Dependence of the mean nearest-neighbour distance of Si4Ge3C (P-43m) on the biaxial strain in the (001) plane

The aim is to find the biaxial strain in the (001) plane at which the mean nearest-neighbour distance of Si4Ge3C (P-43m) reaches 2.151 Å, within 0.003 Å. Calculations with PET-MAD-S 1.6 in UPET are used to answer this. Calculations are available only at the settings -3, -1.5, 0, +1.5 and +3 %.

The initial run is made at 0 % and gives 2.137 Å. It is established that stretching a crystal usually moves its atoms apart. Since the value so far is too low, the search moved to +1.5 %, where the calculation gave 2.150 Å. This meets the target of 2.151 Å within the tolerance, and the search concludes after two runs.